**Which of the crystals of space group Pmmm has the wanted net spin moment per atom**

The question was which of these 10 crystals of space group Pmmm has a net spin moment per atom of 1.209 μB, give or take 0.050 μB. I ran the candidates one by one with PBE+U in VASP 6.6.1.

Below is what earlier calculations give for the volume per atom of each candidate.

| candidate | volume per atom (Å³) |
|---|---|
| Sr2GdMn3O7 | 14.0 |
| LaGdCo4Ni6 | 14.1 |
| Gd3Pd4As4 | 20.1 |
| Ba2YNi3O7 | 13.6 |
| Ba2YMn3O7 | 14.6 |
| Sr2LuMn3O7 | 13.6 |
| Eu2AlPd5Si4 | 17.7 |
| Sr2ScMn3O7 | 13.3 |
| Ba2LuMn3O7 | 14.3 |
| Eu3Zn10Rh | 21.5 |

I chose by volume per atom. In earlier results for crystals of space group Pmmm, crystals with a larger volume per atom mostly have a larger net spin moment per atom. First up was Gd3Pd4As4. The result was 1.962 μB. The result was above the target. So I went to a smaller volume per atom and chose Ba2YMn3O7 (14.6 Å³). That gave 1.053 μB. The value was too low, so the next candidate needed a larger volume per atom. Eu2AlPd5Si4 has 17.7 Å³. Its result was 1.175 μB. That matches 1.209 μB within the tolerance. This is the one. It took three runs.